Which of the crystals of the NiAs type has the wanted formation energy

Among 8 crystals of the NiAs type, the question is which has a formation energy of -0.2260 eV/atom, within 0.0400 eV/atom. To answer it, candidates are calculated in turn with TPSS in VASP.

The table below lists the volume per atom of each candidate, taken from earlier calculations.

```
candidate  volume per atom (Å³)
AlSb                       23.5
TaS                        15.4
CoS                        12.4
AgPt                       16.0
TiS                        14.8
VS                         13.3
LiBi                       23.0
BiSb                       32.5
```

Earlier data on crystals of the NiAs type show a tendency that helps here. Those with a larger volume per atom mostly also have a higher formation energy, and the next candidate is chosen accordingly. For TaS, the first candidate, the calculated formation energy is -0.7030 eV/atom. Because this is too low, we try LiBi, which has a larger volume per atom (23.0 Å³), and obtain -0.2238 eV/atom. With this result the search is complete, and this is the crystal that was looked for.